The goal is to find, among 10 crystals that contain iron, one with a Debye temperature of 370.00 K ± 8.00 K. Each candidate is calculated with PBE in VASP. The mean atomic mass is available for each candidate beforehand:

\begin{tabular}{lr}
\hline
candidate & mean atomic mass (u) \\
\hline
Fe3Si (Fm-3m) & 49 \\
FeCo (CsCl type) & 57 \\
Fe3Co2Pt (P4/mmm) & 80 \\
FeNiPtMo (P4mm) & 101 \\
FeSe (wurtzite) & 67 \\
FeRu2Pb (Heusler) & 116 \\
NbFeSb (half-Heusler) & 90 \\
Fe3Pd2Pt (P4/mmm) & 96 \\
FeRu2Bi (Heusler) & 117 \\
FeCu3 (P4/mmm) & 62 \\
\hline
\end{tabular}

Previous results for crystals that contain iron show mean atomic mass and Debye temperature moving in opposite directions in most cases, with a higher mean atomic mass usually paired with a lower Debye temperature. This guides the selection. For FeRu2Bi, the first candidate, the calculated Debye temperature is 292.90 K. Since the value is too low, we choose Fe3Pd2Pt, whose mean atomic mass is lower at 96 u. The result is 370.85 K. With this result, the sought crystal is found and the search is complete.